At which thickness of a film with (110) faces does the density of states near the Fermi level of Mo (bcc) come to 0.792 states/eV per atom? The tolerance is 0.005 states/eV per atom. To answer this, I ran PBE calculations in the unnamed plane-wave code. The calculations can only be done at 6.7, 11.2, 15.6 and 20.1 Å.

A first run is made at 6.7 Å. It gives 1.029 states/eV per atom. A value above the target at the end of the range leaves only one direction open. The run with 15.6 Å comes next and gives 0.791 states/eV per atom. This value is close enough to 0.792 states/eV per atom. No further runs are needed.